Using PBEsol in VASP, we will search for the biaxial strain in the (010) plane at which the minimum direct gap of Ga3As2P (Cc) comes to 0.758 eV, allowing a deviation of 0.020 eV. In this tutorial, the only settings we can run are 0, +0.75, +1.5 and +2.25 %.

At +2.25 %, the first run comes out at 0.454 eV. With the first run at the end of the range and its value too low, the settings on one side are all that is left. The run with +0.75 % gives 0.749 eV. That is within the tolerance of the target, so the search is finished.